## The mean nearest-neighbour distance of ZrGeO4 (I-4m2) as a function of pressure

We ask at which pressure the mean nearest-neighbour distance of ZrGeO4 (I-4m2) reaches 1.9539 Å, within 0.0010 Å. PET-OMat-S calculations in UPET answer this. Calculations are available only at 0, 2, 4, 6 and 8 GPa.

We start at 8 GPa. This gives 1.9250 Å. Because pressure usually brings the atoms closer together, a result that is too low points to 4 GPa. That setting gives 1.9385 Å. The last two runs suggest, by a straight line, about −0.6 GPa. The closest setting we can use is 0 GPa. It yields 1.9534 Å. This is within the tolerance of the target, so the search stops.

The table below lists all runs in the order in which they were made.

| pressure (GPa) | mean nearest-neighbour distance (Å) |
|---|---|
| 8 | 1.9250 |
| 4 | 1.9385 |
| 0 | 1.9534 |